Among 12 crystals that contain sulfur, we seek a minimum direct gap of 4.402 eV, within 0.100 eV. Each trial is one AM05 calculation in Elk 10.4.9. All crystal structures had first been relaxed with PBEsol. The mean atomic mass of each candidate is already known:

| candidate | mean atomic mass (u) |
|---|---|
| MgZnSeS (P3m1) | 50 |
| MgCd3SeS3 (R3m) | 67 |
| ZnS (zinc blende) | 49 |
| ZnCd3SeS3 (R3m) | 72 |
| Li2S (antifluorite) | 15 |
| MgS (wurtzite) | 28 |
| ZnPbS2 (Pmmn) | 84 |
| ZnHgSeS (P3m1) | 94 |
| Sr3SO2 (P-3m1) | 54 |
| ZrSn3S8 (R-3m) | 59 |
| BeCd3SeS3 (R3m) | 65 |
| ZnIn2S4 (I-4) | 60 |

Use the trend found earlier for crystals that contain sulfur: a higher mean atomic mass mostly means a smaller minimum direct gap. Calculating ZrSn3S8 first yields a minimum direct gap of 0.687 eV. The result is below the target, so we move to a lower mean atomic mass and take Li2S, at 15 u. Result: 4.359 eV. The search ends here: this crystal is the one sought, after two runs.